Calculations with rev-vdW-DF2, performed in Quantum ESPRESSO, are used to determine the biaxial strain in the (100) plane at which the mean nearest-neighbour distance of WMoTe2S2 (Cm) equals 2.5206 Å to within 0.0007 Å. Within this study, a crystal can be evaluated at -0.75, 0, +0.75 and +1.5 % only.

The search begins at +1.5 %, where the result is 2.5220 Å. So far the value is too high. It is known that stretching a crystal usually moves its atoms apart. The search therefore moves to 0 %, and the result is 2.5152 Å.

With the target bracketed by the runs at 0 % and +1.5 %, the calculation is repeated at +0.75 %, which lies in between, and gives 2.5185 Å. The adjacent settings +0.75 % and +1.5 % enclose the target of 2.5206 Å between their results, and no further setting lies between them. Neither result is within the tolerance. The closest result is that of +1.5 %, 2.5220 Å, and a straight line between the two reaches the target near +1.20 %.